The question is at which pressure the density of MgTiO3 (R-3) comes to 3.975 g/cm³, within 0.008 g/cm³. It was answered by calculations with PET-OMAD-S using UPET. The settings available for the runs are limited to 0, 2.5, 5 and 7.5 GPa.

The first run, at 0 GPa, gave 3.915 g/cm³. Because pressure raises the density, a value that is too low indicates on which side the next setting should lie. Accordingly, 5 GPa was tried, with a result of 4.027 g/cm³. A linear estimate from the last two runs places the target near 2.7 GPa. The run was made at 2.5 GPa, the closest setting available, and gave 3.973 g/cm³. With this, the target was reached to within the tolerance after three runs in total.